The target is a band gap of 2.30 eV for MgTe (zinc blende), within 0.01 eV. The setting to vary is the uniaxial strain along z. Each run uses PBE in the unnamed code. Runs are possible only at -3, -2.5, -2, -1.5, -1, -0.5, 0, +0.5, +1, +1.5, +2, +2.5 and +3 %.

We begin at 0 % and get 2.33 eV.

This is too high. One run does not show which way to go. So a second run is made at +1.5 %. It gives 2.25 eV.

From the last two runs, a straight line puts the target at about +0.56 %. The nearest setting is +0.5 %. There we get 2.30 eV.

This is within the tolerance of the target value. We stop here after three runs.